Finding the share of O replaced by Se that gives Ta2O5 (Cmmm) a chosen lattice parameter b

The task was to set the share of O replaced by Se so that Ta2O5 (Cmmm) had a lattice parameter b of 13.55 Å, within 0.03 Å. Calculations with PET-OMAD-S in UPET answered it. Runs were possible only at 0, 2, 3.33 and 5 %.

The first run was at 3.33 %. It gave 13.20 Å. The result fell short. We needed a second point, so we ran at 2 %. The value was 13.15 Å. The last step went the wrong way. We crossed to the other side, to 5 %. It gave 13.56 Å. This lay within the tolerance of the target, so we stopped.

All runs described above are collected here, in the order in which they were done.

| share replaced (%) | b (Å) |
|---|---|
| 3.33 | 13.20 |
| 2 | 13.15 |
| 5 | 13.56 |